Runs in the unnamed code with PBEsol are used to find the strain along [010] under uniaxial stress at which the density of CuAg5Sn2 (Pm) comes to 9.939 g/cm³, to within 0.005 g/cm³. The choice is restricted to -2, -1, 0, +1 and +2 %.

At 0 %, the first calculation gives 9.958 g/cm³. The value so far is too high. Since stretching a crystal usually lowers its density, the next setting is +2 %, on the side this points to. It gives 9.908 g/cm³.

Drawing a straight line through the last two results puts the target near +0.8 %. At +1 %, the nearest available, the value is 9.937 g/cm³. This lies close enough to the target of 9.939 g/cm³, and the search stops after three runs.